### Effect of biaxial strain in the (110) plane on the volume per atom of CoNiPd2 (P4/mmm), with a target value in view

Question: what biaxial strain in the (110) plane gives CoNiPd2 (P4/mmm) a volume per atom of 13.50 Å³, within 0.04 Å³? The runs below use PBE as implemented in VASP. The settings I can compute are limited to -1.5, 0, +1.5 and +3 %.

I start at 0 % and obtain 13.28 Å³. Result so far: too low. It is known that stretching a crystal usually gives it more volume, which points to +1.5 %. That run gives 13.52 Å³. This meets the target within the tolerance, which ends the search after two runs.